Among 16 crystals that contain molybdenum, we are looking for one with a formation energy of 0.217 eV/atom, within 0.030 eV/atom. We compute the formation energy for one crystal after another, using r2SCAN in the unnamed plane-wave code.

From earlier calculations, we already know the volume per atom of each candidate:

```
candidate,structure,volume per atom (Å³)
MoP,P6_3/mmc,14.44
NbWMo2,F-43m,16.18
MoSn2,P6_222,19.46
TaWMo2P4,Pmm2,14.77
Ta4WMo5,P4/mmm,16.46
Ti3Mo3P4C2,P-3m1,13.34
NbMo3,P4/mmm,16.14
WMoC,P3m1,12.49
RhIrMo6,Pm-3,15.26
RuMoSi4,P4/mmm,14.96
TaV2MoGe2,P4mm,14.85
Zr3Mo2,R-3m,19.69
TaPt2Mo5,P-4m2,15.80
HfMo2C3,P-3m1,10.96
TiMoN,R3m,12.14
TiNbAlMo,F-43m,16.35
```

We can use a trend from earlier results: among crystals that contain molybdenum, the volume per atom and the formation energy mostly rise together. So when the formation energy should be higher, we pick a candidate whose volume per atom is larger. We begin with HfMo2C3. The calculation gives -0.331 eV/atom. As the result falls short of the target, RhIrMo6, with a larger volume per atom of 15.26 Å³, is calculated next and gives -0.041 eV/atom. A straight line through the two latest results crosses the target at a volume per atom of about 19.09 Å³. So we pick MoSn2, with 19.46 Å³, and get 0.225 eV/atom. That settles it: this is the crystal we were looking for, found after three runs.